Using AM05+U in VASP, the band gap of 8 crystals that contain nickel is calculated one at a time until one comes to 1.318 eV, within 0.100 eV. The crystal structures were relaxed beforehand with a different method, r2SCAN. The table below gives the known mean atomic mass of each candidate.

| candidate | structure | mean atomic mass (u) |
|---|---|---|
| CsNiF3 | cubic perovskite | 50 |
| Ti2FeNiO6 | R3 | 31 |
| Mg4Zn3NiO8 | P3m1 | 30 |
| KNiF3 | cubic perovskite | 31 |
| TiNiO3 | R-3 | 31 |
| Mg4ZnNi3O8 | P-6m2 | 29 |
| Ba2NiF6 | I4/mmm | 50 |
| Mg2ZnNiO4 | Pm | 30 |

For crystals that contain nickel, earlier results suggest that the mean atomic mass and the band gap mostly rise together: a higher mean atomic mass tends to mean a larger band gap. I chose the candidates with this in mind.

The first candidate was CsNiF3, with a band gap of 4.311 eV.

That is too high, so the next candidate has a lower mean atomic mass: Ti2FeNiO6, with 31 u. It gave 1.369 eV.

That matches the target of 1.318 eV within the tolerance, so this is the crystal I was looking for. It took two runs to find it.